This section searches 13 crystals that contain tin for an elastic constant C44 of 34.0 GPa within 3.0 GPa. Each candidate is calculated in turn with SevenNet-0 in SevenNet 0.13.0.

Previous calculations already determine the formation energy for every candidate, which the table summarises.

```
candidate,formation energy (eV/atom)
NaLaSn2O6 (P4/mmm),-2.1013
Ba3Ti2SnO9 (P-3m1),-2.8352
Mg6GaSn (P4/mmm),-0.0988
CaMg2Sn2S5 (I4/mmm),-1.0891
Si2Sn2Pb (R3m),0.2832
Mn6InSnC2 (P4/mmm),-0.0456
ThSn3 (Cu3Au type),-0.4635
GeSnPb6C6 (R3m),1.2778
Ca2SnPbO6 (P4/mmm),-1.7901
HfSi2SnO8 (I-4),-2.5991
TiSnPb2O6 (P4/mmm),-1.8572
MoSn3TeS7 (R3m),-0.4226
Sn2PbTe2Se (P3m1),-0.4008
```

For crystals that contain tin, earlier results link a higher formation energy to a mostly lower elastic constant C44, and the search relies on this link. The search starts at NaLaSn2O6, whose elastic constant C44 is 57.7 GPa. We continue with CaMg2Sn2S5, whose formation energy is higher at -1.0891 eV/atom, because the last result is too high. This yields 8.9 GPa. The last two results, joined by a straight line, point to a formation energy of about -1.6097 eV/atom. Among the candidates left, Ca2SnPbO6 with -1.7901 eV/atom is nearest, and its result is 48.1 GPa. None of the untried candidates has a formation energy between -1.7901 eV/atom and -1.0891 eV/atom, the range in which the results so far and the search rule place the wanted crystal. The search therefore ends after three runs without finding it. The closest value belongs to Ca2SnPbO6, at 48.1 GPa.